At which biaxial strain in the (100) plane does the maximum atomic spin moment of MnAlFe2 (Heusler) reach 2.116 μB, within 0.005 μB? This is answered with PBEsol calculations in VASP 6.6.1. The accessible settings are limited to -1, 0, +1 and +2 %, and no intermediate values can be run.

Starting at 0 %, the result is 2.155 μB.

The result lies above the target, but one run cannot tell which way to move. At -1 %, the second run gives 2.117 μB. The search is complete, since this value is within the tolerance.